Among 11 point defects in crystals that contain nitrogen, one with a substitution energy of -1.1 eV (tolerance 0.2 eV) is sought. Each candidate is calculated in turn with r2SCAN in VASP 6.6.1. Earlier calculations give the change in volume per atom of each candidate:

| candidate | crystal structure | defect | change in volume (%) |
|---|---|---|---|
| In3P2N | Pm | Ge-doped, cell of 24 atoms | 5.476 |
| Ti2NbN3 | I4/mmm | Bi-doped, cell of 30 atoms | 4.365 |
| Nb4Al2CN | P-3m1 | Ta-doped, cell of 32 atoms | -0.091 |
| HfTi3N2 | Amm2 | C-doped, cell of 24 atoms | 0.739 |
| ScCu2N2Cl | P-6m2 | Zr-doped, cell of 24 atoms | 0.931 |
| TaMoN | P4/nmm | P-doped, cell of 24 atoms | 4.019 |
| Ba3LiN | P6_3/mmc | In-doped, cell of 30 atoms | -2.764 |
| Hf2Ti2CN3 | P4/mmm | Si-doped, cell of 32 atoms | 3.364 |
| Zr6CN5 | P2/m | P-doped, cell of 24 atoms | 4.250 |
| SrN2 | I4/mmm | C-doped, cell of 24 atoms | 1.389 |
| NbN | NiAs type | In-doped, cell of 36 atoms | 1.154 |

Guide: for point defects in crystals that contain nitrogen, earlier results show a higher substitution energy mostly where the change in volume per atom is larger.

1. For Ge-doped In3P2N, tried first, the substitution energy comes out at 0.8 eV.
2. Too high, hence P-doped TaMoN, with change in volume per atom 4.019 %, which is smaller. It gives 3.6 eV.
3. P-doped TaMoN contradicts the rule of thumb, moving away from the target. The change in volume per atom is not all that counts, and the search goes on. To come down, the search turns to a smaller change in volume per atom: Ta-doped Nb4Al2CN (change in volume per atom -0.091 %) yields 0.0 eV.
4. To come down, the search turns to a smaller change in volume per atom: In-doped Ba3LiN (change in volume per atom -2.764 %) yields -1.2 eV.

So this crystal is the one sought.